Selection of a crystal with a given band gap from a set of crystals that contain scandium

Calculations with PBEsol in Quantum ESPRESSO are used to find, among 12 crystals that contain scandium, a crystal whose band gap equals 2.57 eV to within 0.10 eV. Only one candidate is calculated at a time. The following table lists the formation energy of the candidates as determined in earlier calculations.

```
candidate         structure  formation energy (eV/atom)
ScAlO3                 Imma                      -3.298
ScInN2               Pmc2_1                      -0.904
Sc2AlInO6             P-6m2                      -2.878
ScGaInN3               I4mm                      -0.645
ScAl2InN4              R-3m                      -1.079
ScZn2Te3F             P-6m2                      -1.019
Y6ScGaN8               R-3m                      -1.653
ScPdSb         half-Heusler                      -1.074
ScGa2In3As6              Cm                      -0.300
ScGa2InSe6               R3                      -0.714
ScBO3                  R-3c                      -3.110
La2Y2Sc3AlO12           P-4                      -3.487
```

Among crystals that contain scandium, earlier results indicate that the band gap is mostly smaller where the formation energy is higher. This trend was used in selecting candidates.

The first candidate is ScAlO3, for which a band gap of 3.52 eV is obtained.

As the value exceeds the target, a candidate with a higher formation energy is chosen, namely Sc2AlInO6 (-2.878 eV/atom), which yields 2.50 eV.

As this value lies within the tolerance of the target, the search among the crystals was concluded with this candidate.